For Ni2PdRuGe4 (Pm), the biaxial strain in the (001) plane is sought at which the volume per atom comes to 14.33 Å³, within 0.01 Å³. Each run is a calculation with PBEsol in GPAW. The set of settings at which calculations were possible is limited to 0, +0.5, +1 and +1.5 %.

The first calculation, at 0 %, gives 14.20 Å³. The search has so far produced a value that is too low. As stretching a crystal usually gives it more volume, the next run is made at +0.5 %, which returns 14.27 Å³. On a linear estimate from the last two points, the target should be reached at roughly +0.93 %. At +1 %, the nearest setting available, the calculation gives 14.33 Å³. With this result inside the tolerance, the search is complete after three runs.